**Tuning the Fermi velocity of TiAlCoPt (Pmmm) by strain along [100] under uniaxial stress**

For TiAlCoPt (Pmmm), I need the strain along [100] under uniaxial stress that brings the Fermi velocity to 2.507 ×10⁵ m/s, within 0.020 ×10⁵ m/s. The runs use PBE in CP2K. Only -2, -1, 0, +1 and +2 % can be computed, so I stay with those.

I begin with +1 % and get 2.706 ×10⁵ m/s. That is above the target. I cannot yet tell the direction, so I run 0 % as well. Result: 2.601 ×10⁵ m/s. A linear estimate gives about -0.9 %. I take -1 %, the nearest setting, and get 2.506 ×10⁵ m/s. That is within the tolerance, so I stop here.

The runs described above, in the order they were made:

```
strain (%)  mean Fermi velocity (×10⁵ m/s)
1                                    2.706
0                                    2.601
-1                                   2.506
```